**Finding the pressure that gives TiAl6Ni (C2/m) a chosen lattice parameter c**

Here the task is to find the pressure that brings the lattice parameter c of TiAl6Ni (C2/m) to 7.118 Å, with a tolerance of 0.006 Å. The runs are done with r2SCAN in VASP 6.6.1. Keep in mind that the only settings I am able to compute are 0, 2.5, 5 and 10 GPa.

The first run, at 5 GPa, gives 7.172 Å.
So far the result is too high, and I know that pressure usually shortens the lattice parameters. That points me to 10 GPa. It gives 7.116 Å.
That meets the target 7.118 Å within the tolerance, and I stop.
An interpolation between the runs puts the exact value of 7.118 Å at about 9.82 GPa.